Step by step: setting the strain normal to the plane of YN (rock salt) with the biaxial strain in the (110) plane

For YN (rock salt), we want to find the biaxial strain in the (110) plane at which the strain normal to the plane comes to -0.42 %, within 0.08 %. We answer this with calculations using r2SCAN in VASP 6.6.1. It helps to know from the start that runs are possible only at -1.6, -0.8, +0.8 and +1.6 % and at no setting in between.

To start, we run the calculation at -0.8 %. It gives 0.40 %. The value so far is too high. We know that a crystal that is stretched in a plane usually gets thinner across it, so the next setting should lie on the side this points to. We try +1.6 %, which gives -0.73 %. A straight line through the last two runs reaches the target at about +0.94 %. The nearest setting available is +0.8 %, and it gives -0.38 %. We have reached -0.42 % within the tolerance, and the search ends here.